Which of 14 films that contain gallium has an electron affinity of 3.70 eV, within 0.02 eV? The electron affinity is calculated with PBEsol in Quantum ESPRESSO, one candidate at a time.

Earlier calculations provide the following band gap for the candidates.

| candidate | crystal structure | film | band gap (eV) |
|---|---|---|---|
| GaIn2P3(100) | Imm2 | 8.1 Å | 1.2 |
| Al2GaIn3As3P3(010) | Cm | 12.3 Å | 1.1 |
| GaInBAs3(11-20) | P3m1 | 7.8 Å | 0.7 |
| Ga2AsN(010) | Cm | 5.3 Å | 1.2 |
| GaSb(110) | zinc blende | 10.8 Å | 0.4 |
| Al2GaSbAs2(11-20) | P3m1 | 4.1 Å | 1.6 |
| Ga3AlN4(11-20) | P3m1 | 6.3 Å | 2.0 |
| AlGaO3(100) | C2/m | 11.7 Å | 3.1 |
| Ga3AsN2(100) | Imm2 | 3.4 Å | 2.3 |
| Al4GaAs2P3(11-20) | R3m | 3.9 Å | 1.9 |
| GaP(110) | – | 8 Å, P at the surface | 1.1 |
| AlGaInP3(11-20) | P3m1 | 4.0 Å | 1.9 |
| Ga2In3As2P3(11-20) | R3m | 4.1 Å | 1.7 |
| GaAlN2(11-20) | R-3m | 8.8 Å | 0.5 |

Previous results for films that contain gallium relate the two properties. Those with a larger band gap mostly have a smaller electron affinity, and this directs the choice.

The calculation for GaIn2P3(100), the first candidate, yields 4.03 eV. The result exceeds the target. The next candidate should have a larger band gap, and Ga3AlN4(11-20), at 2.0 eV, is chosen. It yields 3.89 eV. A linear estimate places the target at a band gap of about 3.1 eV. Among those not yet calculated, AlGaO3(100) comes closest with 3.1 eV. It yields 3.70 eV. The search is complete. This crystal is the one that was looked for.